Using VASP 6.6.1 with PBEsol, we search for the thickness of a film with (11-20) faces at which the ionisation energy of NaSnN (P6_3mc) equals 2.99 eV, allowing 0.03 eV. Runs can be performed at 5, 6.6, 8.3 and 10 Å, but not at any intermediate setting.

The first calculation, at 10 Å, yields 3.49 eV. Starting from an extreme setting, the first result came out too high. This leaves the settings on one side only, and the next run, with 8.3 Å, yields 3.46 eV.

Not far enough yet. Continuing to 6.6 Å gives 3.43 eV. Going further in the same direction, to 5 Å, yields 2.98 eV. This matches the target of 2.99 eV within the tolerance, so the search ends.

For reference, all of these runs are collected below in the order they were carried out.

<table>
<tr><th>thickness (Å)</th><th>ionisation energy (eV)</th></tr>
<tr><td>10</td><td>3.49</td></tr>
<tr><td>8.3</td><td>3.46</td></tr>
<tr><td>6.6</td><td>3.43</td></tr>
<tr><td>5</td><td>2.98</td></tr>
</table>